This entry looks for a Debye temperature of 224 K, to within 6 K, among 13 crystals of space group R3m that contain sulfur, calculating one candidate at a time with PET-OMAD-S in UPET. Below, each candidate with its mean atomic mass, which is known beforehand.

```
candidate   mean atomic mass (u)
ZnIn4P4S                   68.06
MgZn4Hg3S8                 71.50
Be3CdSe3S                  51.05
LiCSN                      16.25
MgHgS2                     72.25
MgZnSeS                    50.18
Li3NbTeS3                  42.19
Mg2Zn3SeS4                 45.20
ZnHgS2                     82.52
InCdAsS                    83.55
Cd5Te2Se2S                100.73
Hg4Te2SeS                 146.07
PtSn3SeS7                  71.22
```

Previous data on crystals of space group R3m that contain sulfur link a higher mean atomic mass to a lower Debye temperature in most cases, and that steers which candidate comes next.

Starting with Hg4Te2SeS, the result is 133 K.

Since this falls short, a candidate with a lower mean atomic mass is chosen: Cd5Te2Se2S (100.73 u), which returns 176 K.

The two most recent results, joined by a straight line, point to a mean atomic mass of roughly 50.12 u. MgZnSeS, with 50.18 u, is the nearest remaining candidate, and its calculation gave 285 K.

A linear estimate from the last two results places the target near a mean atomic mass of 78.47 u. The closest remaining candidate is ZnHgS2 (82.52 u), which gives 228 K.

This is the crystal we were looking for, so the search stops here.